### Search for a target maximum zone-centre phonon frequency without LO shift among crystals that contain iodine

Among 9 crystals that contain iodine, one is sought whose maximum zone-centre phonon frequency without LO shift equals 229.41 cm⁻¹ within 9.00 cm⁻¹. Each candidate is calculated in turn with PET-OMAD-S in UPET.

The mean atomic mass of each candidate is already known and is listed in the table below.

| candidate | structure | mean atomic mass (u) |
|---|---|---|
| Mg4PI5 | P-62m | 76 |
| LiI | zinc blende | 67 |
| Rb3I2Br | P4/mmm | 98 |
| MgScSe2I | I-4m2 | 71 |
| Mg2CdPI2Cl | P4/mmm | 69 |
| BaIF | P4/nmm | 94 |
| TlI | rock salt | 166 |
| PbIF | P4/nmm | 118 |
| Cs3I2Br | C2/m | 122 |

Among crystals that contain iodine, a higher mean atomic mass has mostly gone with a lower maximum zone-centre phonon frequency without LO shift in earlier results, and the search makes use of this.

The search begins with MgScSe2I, and the calculation gives 301.89 cm⁻¹. This is too high, so the next candidate should have a higher mean atomic mass: BaIF, with 94 u. It gives 234.23 cm⁻¹. This crystal meets the target of 229.41 cm⁻¹ within the tolerance, and the search ends after two runs.